Goal: the biaxial strain in the (0001) plane that brings the minimum direct gap of BeTe (wurtzite) to 2.84 eV, within 0.02 eV. Each run is a calculation with PBE in ABINIT. For reference, the settings that can be run are -1.5, -0.75, 0, +0.75 and +1.5 %. Values in between cannot be computed directly.

Starting at 0 %, the calculation gives 2.74 eV.

Too low so far. Since a single run gives no direction, a second one follows at -0.75 %, with 2.84 eV. This meets the target of 2.84 eV within the tolerance, which ends the search.